# Finding the biaxial strain in the (100) plane that gives HfTiPb2O6 (I4mm) a chosen density

For HfTiPb2O6 (I4mm), the density should reach 9.10 g/cm³, give or take 0.02 g/cm³. The setting varied is the biaxial strain in the (100) plane, and each run uses PBEsol in VASP 6.6.1. Runs are available only at the following settings: -2, -1, 0, +1 and +2 %.

The search starts at −2 %, which gives 9.58 g/cm³. At this point the value is too high. We know that stretching a crystal usually lowers its density. Following that, the next choice is 0 %, and the result is 9.34 g/cm³.

From a straight line through the two latest results, the target should be reached at roughly +2.0 %. At +2 %, the nearest setting available, the result is 9.10 g/cm³. The result lies within the tolerance, and the search is finished.